## A search among crystals that contain niobium for a given formation energy

Which of 15 crystals that contain niobium has a formation energy of -0.4445 eV/atom, within 0.1000 eV/atom? The formation energy is calculated with TPSS in VASP 6.6.1, one candidate at a time.

The volume per atom of each candidate is known from earlier calculations and is listed below.

```
candidate           volume per atom (Å³)
TaNb3 (Pm-3n)                      18.55
YScTaNbO8 (P2)                     12.39
ZrNb2WN4 (P3m1)                    10.99
NbRu3Si2 (P4/mmm)                  13.50
NbSiC2 (P6_3mc)                    12.43
ScNbPb2O6 (Pmm2)                   13.92
NbV3W2C3 (R3)                      11.90
Sr2TiNbO6 (P4/mmm)                 12.73
KCaNbWO6 (F-43m)                   12.82
SrNbO3 (R-3c)                      13.26
TiNbAlC (P-6m2)                    14.19
TiNbAl2 (Pmmm)                     16.25
ZrTaNb2N4 (P3m1)                   11.14
TaNb (P4/mmm)                      18.39
NbMo3 (Cu3Au type)                 16.54
```

Earlier results for crystals that contain niobium show that a larger volume per atom mostly comes with a higher formation energy. This trend guides the choice of candidates.

The calculation for ZrTaNb2N4, chosen first, gives a formation energy of -1.2707 eV/atom. Since the value falls short of the target, a crystal with a larger volume per atom is chosen next. This is KCaNbWO6, at 12.82 Å³, which gives -2.4223 eV/atom. Against the rule of thumb, KCaNbWO6 moved the result away from the target. The volume per atom is therefore not the only factor, and the search goes on. With the result too low, the search turns to a larger volume per atom. TiNbAl2, with 16.25 Å³, gives -0.3766 eV/atom. This crystal therefore meets the criterion, and the search stops after three runs.